This section records a search among 9 sheets that contain titanium for one with an ionisation energy of 5.764 eV, within 0.050 eV. Each candidate was calculated in turn with r2SCAN+D3(BJ) in the unnamed plane-wave code. The following table shows, for every candidate, the mean nearest-neighbour distance known from earlier calculations.

| candidate | form | mean nearest-neighbour distance (Å) |
|---|---|---|
| HfTiSe2S2 | single layer | 2.506 |
| Zr2TiSnN4Cl4 | 2 layers | 2.199 |
| ZrHf2TiS8 | single layer | 2.498 |
| TiSn3SeS7 | single layer | 2.499 |
| HfTi2Se6 | single layer | 2.575 |
| TiS3 | single layer | 2.242 |
| TiGeTe6 | 2 layers | 2.782 |
| HfTiSe4 | single layer | 2.589 |
| Hf2TiSe4S2 | 2 layers | 2.554 |

For sheets that contain titanium, earlier results indicate that a larger mean nearest-neighbour distance mostly goes with a smaller value of ionisation energy, and I chose the candidates with this in mind.

I started with HfTiSe4, which gives 5.573 eV.

The result lies below the target, so the next candidate was HfTiSe2S2, with a smaller mean nearest-neighbour distance of 2.506 Å. Its result is 5.780 eV.

This crystal is the one I was looking for.